The aim is to find the strain along [0001] under uniaxial stress that brings the volume per atom of CdTe (wurtzite) to 34.93 Å³, within a tolerance of 0.01 Å³. The calculations are carried out with MACE-MPA-0+D3(BJ) in MACE. The accessible settings are limited to -1.5, -1, -0.5 and 0 %, and the answer is therefore confined to these values.

A first calculation was made at 0 %. It gave 35.15 Å³.

Given that stretching a crystal usually gives it more volume, a value that is too high indicates on which side the next setting should lie. Accordingly, −0.5 % was chosen and gave 35.07 Å³.

A linear estimate from the last two results places the target near −1.38 %. The run at −1.5 %, the closest setting available, gave 34.93 Å³.

The result agrees with the target of 34.93 Å³ within the tolerance, so no further runs are needed. The search took three runs.